### Mean nearest-neighbour distance of Be (hcp) as a function of share of Be replaced by Mg

The target is a mean nearest-neighbour distance of 2.2002 Å for Be (hcp), within 0.0300 Å. I varied the share of Be replaced by Mg and calculated each setting with PBE in Quantum ESPRESSO. I can only run it at 0, 12.5, 50, 75 and 100 %.

I started at 75 %. That gives 2.8787 Å. The value is above the target. With a single run the direction is unclear, so I tried 100 %. That gives 3.1736 Å. A straight line through the last two runs reaches the target at about 17 %. The nearest available setting is 12.5 %, which gives 2.2754 Å. Drawing a straight line through the last two points puts the target near 5 %. The nearest setting I can use is 0 %. It gives 2.2122 Å. This one is within the tolerance. The search is finished.